Tuning the lattice parameter c of WTeO6 (P4/mmm) by pressure

Target: a lattice parameter c of 7.49 Å for WTeO6 (P4/mmm), within 0.01 Å. Parameter: pressure. Method: r2SCAN in the unnamed plane-wave code. Settings other than 0, 5, 10 and 15 GPa cannot be run.

At 0 GPa, the calculated value is 7.54 Å.

So far the value is too high. It is known that pressure usually shortens the lattice parameters. The next setting is therefore 10 GPa, which gives 7.44 Å.

A straight line through the last two runs reaches the target at about 5.0 GPa. The nearest available setting is 5 GPa, which gives 7.49 Å.

The deviation from the target is within the tolerance, which ends the search.